**Finding the share of Sn replaced by Ge that gives SnO2 (rutile) a target lattice parameter a**

At which share of Sn replaced by Ge does the lattice parameter a of SnO2 (rutile) reach 4.6783 Å, within 0.0200 Å? This is answered here by calculations with rigid-ion Morse in LAMMPS. For reference, the available settings are 0, 25, 50, 75 and 100 %, and no others.

Starting at 0 %, the calculation gives 4.7602 Å.
A value above the target at the outermost setting leaves settings on one side only. The next, 25 %, yields 4.6805 Å.
That is close enough to the target of 4.6783 Å, and the search stops here.